At which biaxial strain in the (100) plane does the mean nearest-neighbour distance of Zr5CN4 (C2/m) reach 2.2747 Å, within 0.0010 Å? Calculations with PBEsol in VASP answer this. The available settings are limited to 0, +1, +2 and +3 %.

The run at +2 % comes first and gives 2.2819 Å. It is known that stretching a crystal usually moves its atoms apart. The value so far being too high, +1 % was chosen next and gave 2.2778 Å.

A linear estimate from the last two results puts the target near +0.2 %. The closest setting is 0 %, which gives 2.2718 Å. The target of 2.2747 Å falls between the results of the neighbouring settings 0 % and +1 %. No setting lies between them, and neither result is within the tolerance. 0 % gives the closest value, 2.2718 Å. Linear interpolation estimates the crossing at about +0.5 %.